At which pressure does the mean nearest-neighbour distance of AlBSbN (Pmm2) reach 1.839 Å, within 0.002 Å? This is determined by calculations with LDA in SIESTA. The available settings are limited to 0, 3, 6, 9 and 12 GPa.

Run 1, at 3 GPa: 1.867 Å. The value so far is too high. Since pressure usually brings the atoms closer together, the next setting was taken on the side this indicates: 9 GPa, which gave 1.847 Å. A straight line through the last two runs reaches the target at about 11.4 GPa. The nearest available setting, 12 GPa, gives 1.838 Å. This meets the target of 1.839 Å within the tolerance. No further runs were made.